Screening crystals that contain platinum by Debye temperature

Our aim is a crystal with a Debye temperature of 299.29 K, within 6.00 K, among 13 crystals that contain platinum. We calculate candidates one after the other with PET-OMat-S in UPET. Earlier calculations provide the volume per atom of each candidate, listed below.

```
candidate         structure  volume per atom (Å³)
Co2NiPtGe4               Pm                14.277
FePd6Pt                Cmcm                14.992
Ni3Pt            Cu3Au type                12.111
CoPtSi         half-Heusler                13.956
Al8CoNiPt2Ru4        I4/mmm                13.431
CoNi2Pt3               P2/m                13.359
LaCu2Pt3               Cmmm                17.683
Al5PtRh4               P4/m                13.765
Fe2CoPt2               I4mm                13.265
Cu3AgPt                  Cm                13.820
Fe9CoPdPt                Pm                12.566
TaPt2Mo5              P-4m2                15.977
CuPtSeO                 R3m                14.673
```

Among crystals that contain platinum, a larger volume per atom mostly goes with a lower Debye temperature, according to earlier results. The search uses this to pick candidates.

1. The search begins with Cu3AgPt. Its Debye temperature is 239.82 K.
2. The result is too low, so we move to a crystal with a smaller volume per atom: Fe9CoPdPt, with 12.566 Å³. It gives 351.74 K.
3. The linear estimate through the last two points is a volume per atom of 13.154 Å³. The nearest candidate still open is Fe2CoPt2, with 13.265 Å³. The result is 298.06 K.

This crystal meets the criterion, and the search closes.